Which of these 11 crystals that contain magnesium has a band gap of 2.32 eV, within 0.10 eV? We calculate the band gap for one candidate at a time, using TASK in GPAW. The crystal structures themselves come from an earlier relaxation with PBEsol, a separate method. We already have the mean atomic mass for all candidates, as listed here:

| candidate | mean atomic mass (u) |
|---|---|
| Mg2Zn2CdTe5 (Pm) | 93 |
| Mg3Cd3P4 (P-42m) | 53 |
| MgHfN2 (I4_1/amd) | 58 |
| SrMg2Sb2 (P-3m1) | 76 |
| NaMgAs (P4/nmm) | 41 |
| Mg3AsH3 (Pm-3m) | 22 |
| Mg3CdO4 (Pm-3m) | 31 |
| Mg2SO (P4/mmm) | 24 |
| MgZnCdTe3 (P3m1) | 97 |
| Mg2ZnHgS4 (Cm) | 55 |
| MgZn2CdSe4 (P3m1) | 73 |

To choose well, we use what earlier results show for crystals that contain magnesium, namely that a higher mean atomic mass mostly comes with a smaller band gap.

1. First we calculate Mg2SO and get a band gap of 5.52 eV.
2. Too high. So we look for a higher mean atomic mass and choose MgZnCdTe3, at 97 u. Its result is 2.30 eV.

So this is the crystal we were looking for, and the search stops here after two runs.